To settle which biaxial strain in the (0001) plane yields a volume per atom of 16.53 Å³ for VW3S8 (P-6m2), within 0.03 Å³, a series of PBE+D3(BJ) calculations was run in VASP. Runs are available at -2.25, -1.5, -0.75 and 0 % and at no other settings.

A first calculation at 0 % yields 17.17 Å³. So far the result is too high. Physics offers a guide here: stretching a crystal usually gives it more volume. Following that hint, the next run uses −0.75 % and yields 16.95 Å³.

On a linear estimate, the target lies at about −2.18 %. The nearest setting that can be used is −2.25 %, and it gives 16.53 Å³. This is within the tolerance of the target value, so no further runs are needed.